Screening crystals of space group P-6m2 by electronic permittivity

The electronic permittivity should be 3.51, within 0.20. Candidates: 8 crystals of space group P-6m2, calculated in turn with PBE in VASP.

The table lists the band gap of each candidate, taken from earlier calculations.

| candidate | band gap (eV) |
|---|---|
| K3BrCl2 | 4.3 |
| Mg2ZnO3 | 1.8 |
| KSrCO3F | 4.1 |
| La2ZnP2Te | 1.2 |
| La2BeP2Te | 1.4 |
| Cs3BrCl2 | 4.4 |
| KCdCO3F | 1.7 |
| Rb3BrCl2 | 4.2 |

Earlier results for crystals of space group P-6m2 show that those with a larger band gap mostly have a lower electronic permittivity. This guides the choice of the next candidate.

The search starts at Rb3BrCl2, which gives an electronic permittivity of 2.35.

Too low. KSrCO3F, whose band gap is 4.1 eV, is smaller in band gap and gives 2.31.

KSrCO3F does not follow the trend in band gap and moves away from the target. Proceeding with the remaining candidates. To bring the value up, Mg2ZnO3 is chosen for its smaller band gap (1.8 eV). Result: 3.54.

The result is close enough to 3.51, and the search ends with this crystal.